Which of the 13 crystals of space group P6_3/mmc has a density within 0.8 g/cm³ of 23.4 g/cm³? I calculated the candidates in turn with LDA, using the unnamed plane-wave code.

The mean atomic mass of each candidate is already known and is listed below.

| candidate | mean atomic mass (u) |
|---|---|
| Cu | 63.5 |
| MgO | 20.2 |
| W | 183.8 |
| Ni | 58.7 |
| Ag | 107.9 |
| GaN | 41.9 |
| Mg | 24.3 |
| Re | 186.2 |
| Zr | 91.2 |
| BN | 12.4 |
| AlN | 20.5 |
| Ti4AlC3 | 31.8 |
| Ir | 192.2 |

As a guide, earlier results for crystals of space group P6_3/mmc suggest that a higher mean atomic mass usually goes with a higher density, and candidates are chosen on that basis.

For the first candidate, AlN, the density comes out as 3.6 g/cm³.

Too low, so Ir was next, as its mean atomic mass of 192.2 u is higher. The result was 23.0 g/cm³.

This crystal is accordingly the one that was being looked for, and no further candidates need to be examined.